To find the biaxial strain in the (11-20) plane that gives YGa2 (P6/mmm) a volume per atom of 20.20 Å³ within 0.03 Å³, I ran a series of PBEsol calculations with the unnamed code. I could run the calculations only at the following settings: -2.25, -1.5, -0.75 and 0 %.

The starting point was -1.5 %, where the value came out as 19.77 Å³. It is known that stretching a crystal usually gives it more volume. Because the current value was too low, this pointed to -0.75 % as the next setting, and the run there gave 19.99 Å³. According to a linear estimate, the target lies at about -0.03 %. The run at 0 %, as close to this as the settings allow, gave 20.21 Å³. With this value inside the tolerance, I ended the search, having made three runs.